**Search over pressure for a chosen electronic permittivity of CsCl (rock salt)**

I want the pressure that brings the electronic permittivity of CsCl (rock salt) to 2.812, within 0.030, and I find it through PBEsol calculations in ABINIT. The available settings are 0, 1.5, 3 and 6 GPa. I cannot run the calculation at any other value.

Starting at 0 GPa, I get 2.504.

Because the first run, at the end of the range, gave a value that was too low, I could only move in one direction. I chose 1.5 GPa and obtained 2.628.

A straight line through the last two runs reaches the target at about 3.7 GPa. The nearest available setting is 3 GPa, which gives 2.725.

The direction was right, but the step fell short, so the next run is at 6 GPa. It yields 2.878.

Between the neighbouring settings 3 GPa and 6 GPa the result passes 2.812, but it lands within the tolerance at neither. The nearest result is 2.878, at 6 GPa. A straight-line estimate places the target at about 4.7 GPa.